Bulk modulus among crystals of space group P4/mmm that contain palladium

The question: which of 8 crystals of space group P4/mmm that contain palladium has a bulk modulus of 220.0 GPa, within 6.0 GPa? The bulk modulus is calculated with PBEsol in Quantum ESPRESSO 7.5, for one candidate at a time.

Each candidate's formation energy is already known from earlier work. Here they are.

```
candidate  formation energy (eV/atom)
ZnPd                           -0.586
HfAlPd2                        -0.787
LaPd2Pb                        -0.548
PdIr                            0.183
LaPdPb2                        -0.438
NiPd                            0.038
PdPt                           -0.028
FePd3                          -0.088
```

We use a rule from earlier results for crystals of space group P4/mmm that contain palladium. A higher formation energy usually comes with a higher bulk modulus. This guides the choice. The first candidate is LaPd2Pb. Its bulk modulus comes out at 94.0 GPa. This is below the target. Next comes NiPd, whose formation energy is higher: 0.038 eV/atom. It gives 211.9 GPa. Drawing a straight line through the last two results suggests a formation energy of about 0.078 eV/atom. Next is PdIr, which comes nearest with 0.183 eV/atom. It returns 294.7 GPa. After three runs, the search stops without finding the crystal. The results and the guiding rule point to a formation energy between 0.038 eV/atom and 0.183 eV/atom. No candidate left untried lies in that interval. The nearest was NiPd, with 211.9 GPa.